The question in this section is which of 13 crystals of space group Cm has a band gap of 0.32 eV, to within 0.05 eV. The band gap was calculated one candidate at a time with PBE in CP2K 2026.2. All structures had first been relaxed with PBEsol, and these relaxed structures were then used for the calculations.

The following table lists the known mean atomic mass of each candidate.

```
candidate,mean atomic mass (u)
TiTaCN,63.7
Al4SbAs3,56.8
Sc2TiSiO7,25.3
Hf2TiVO8,48.6
In4SbAs3,100.7
TaNb2N3,68.1
SiGe8Sn,72.8
Si4Ge5Sn,59.4
HfSn3Se2S6,73.7
Zr3Hf2TiN6,63.5
YSc4AlInN7,36.3
Y3Al3In2N8,43.1
Ga4SbAs3,78.2
```

In earlier results for crystals of space group Cm, the mean atomic mass and the band gap mostly move in opposite directions, with a higher mean atomic mass going with a smaller band gap, and this guided the choice.

First, Y3Al3In2N8 was calculated, and the result is 1.23 eV. Since the result is too high, I moved to Si4Ge5Sn, whose mean atomic mass is higher at 59.4 u, and this gives 0.35 eV. The result is within the tolerance of the target, which means this is the crystal being looked for. The search took two runs.